**Search for a target minimum direct gap among crystals of space group Imm2**

Which of 14 crystals of space group Imm2 has a minimum direct gap of 2.87 eV, within 0.10 eV? Candidates are calculated one at a time with PBE in VASP. Earlier calculations provide the volume per atom for all candidates, as listed below.

<table>
<tr><th>candidate</th><th>volume per atom (Å³)</th></tr>
<tr><td>AlGa2Sb3</td><td>30.1</td></tr>
<tr><td>YNbO4</td><td>22.2</td></tr>
<tr><td>Al3Ga2Sb4As</td><td>28.8</td></tr>
<tr><td>SiGeSn2O8</td><td>10.8</td></tr>
<tr><td>ScPb2SbO6</td><td>14.0</td></tr>
<tr><td>Al5SbP4</td><td>22.5</td></tr>
<tr><td>AlInCu2O4</td><td>12.2</td></tr>
<tr><td>Al2GaSb2As</td><td>27.9</td></tr>
<tr><td>Al3SbAsP</td><td>24.6</td></tr>
<tr><td>Be4CdTe4S</td><td>23.2</td></tr>
<tr><td>Si5Sn</td><td>22.6</td></tr>
<tr><td>ZrAl2PbO6</td><td>10.9</td></tr>
<tr><td>ZrSiO4</td><td>24.3</td></tr>
<tr><td>Al2InAs3</td><td>25.3</td></tr>
</table>

The choice was guided by earlier results for crystals of space group Imm2, in which a larger volume per atom mostly comes with a smaller minimum direct gap. For the first candidate, Al3Ga2Sb4As, the result is 0.46 eV. The value is below the target, and ScPb2SbO6, with a smaller volume per atom of 14.0 Å³, is tried next. It gives 2.92 eV. This crystal is therefore the one that was looked for.